## Determination of the share of In replaced by Ga at which AlIn2Sb2As (F222) attains a given lattice parameter b

The lattice parameter b of AlIn2Sb2As (F222) is to be brought to 7.6670 Å, with a tolerance of 0.0200 Å, by varying the share of In replaced by Ga. All values are obtained from PBEsol calculations in VASP. The settings at which a calculation may be performed are restricted to 0, 25, 50, 75 and 100 %.

At 25 %, the calculation yields 7.7234 Å.

This is too high, and from a single run the direction of the next step cannot be known. A second run is therefore made at 50 %, giving 7.6554 Å.

The target of 7.6670 Å is thus met within the tolerance, and the search is complete after two runs.